This section searches 8 crystals of space group Cmmm for one whose minimum direct gap equals 2.636 eV, allowing a deviation of 0.020 eV. Each candidate is calculated separately in VASP with LDA. The crystal structures used in these calculations had previously been relaxed with r2SCAN.

For all candidates, the mean atomic mass is known in advance and is given below.

| candidate | mean atomic mass (u) |
|---|---|
| MgBeC4 | 13.6 |
| ZrTi2Pb3O9 | 63.5 |
| CaMgC4 | 18.7 |
| La4NiO8 | 57.1 |
| HfSnO4 | 60.2 |
| SrMgC4 | 26.7 |
| Zr3HfO8 | 48.3 |
| BaMgC4 | 34.9 |

In selecting candidates, use is made of the observation, based on earlier results for crystals of space group Cmmm, that a higher mean atomic mass is mostly associated with a smaller minimum direct gap.

1. For CaMgC4, the first crystal considered, the minimum direct gap comes out as 2.596 eV.
2. To raise the result, a candidate with a lower mean atomic mass is selected, namely MgBeC4 (13.6 u). It yields 2.623 eV.

This crystal is therefore the one that was sought, and the search ends after two runs.